# Determination of the pressure at which Ge2Sn2TeSe3 (P4/mmm) attains a given volume per atom

For Ge2Sn2TeSe3 (P4/mmm), the volume per atom depends on the pressure. The aim is to find the setting that gives 24.420 Å³ within a tolerance of 0.040 Å³, and WC calculations in GPAW 26.7.0 are used for this. The settings at which a calculation may be performed are restricted to 0, 0.5, 1 and 2 GPa.

The search is begun at 0 GPa, where 25.210 Å³ is found. The next setting is fixed by the observation that pressure lowers the volume per atom. As the present value is too high, the run is made at 0.5 GPa. It gives 24.998 Å³. A straight-line estimate from the last two runs gives approximately 1.86 GPa. The nearest possible setting, 2 GPa, is taken, and a value of 24.410 Å³ results. The target of 24.420 Å³ is thus met within the tolerance, and the search is complete after three runs.